Dependence of the density of states near the Fermi level of YbPt5 (P6/mmm) on share of Pt replaced by Pd

Question: at which share of Pt replaced by Pd does the density of states near the Fermi level of YbPt5 (P6/mmm) reach 0.591 states/eV per atom, within 0.008 states/eV per atom? The answer is obtained from LAK calculations in VASP 6.6.1. Structures: relaxed with r2SCAN prior to the calculations reported here. Calculations are available only at 0, 20, 60, 80 and 100 %.

Run 1: 100 %, result 0.756 states/eV per atom.

The value from the first run, taken at the outermost setting, was too high. This left one side of the range open, and 60 % was tried next, with the result 0.697 states/eV per atom.

The last step went in the right direction but not far enough. The next run, at 20 %, gives 0.659 states/eV per atom.

A further step in the same direction, to 0 %, gives 0.587 states/eV per atom.

The deviation from the target 0.591 states/eV per atom is within the tolerance, so the search stops here.